# Finding the right biaxial strain in the (0001) plane for a chosen band gap in MgGaInO4 (R3m)

At which biaxial strain in the (0001) plane does the band gap of MgGaInO4 (R3m) reach 4.253 eV, within 0.010 eV? Calculations with PBEsol0 in VASP 6.6.1 can answer this. Before these calculations, the structures had been relaxed with r2SCAN. Runs were possible at a fixed set of settings only. These were -1.6, -0.8, 0, +0.8 and +1.6 %.

A first calculation at 0 % gives 4.330 eV. That is too high. One run does not show which way to go, so we try +0.8 %. It gives 4.257 eV. That meets the target of 4.253 eV, so the search is over.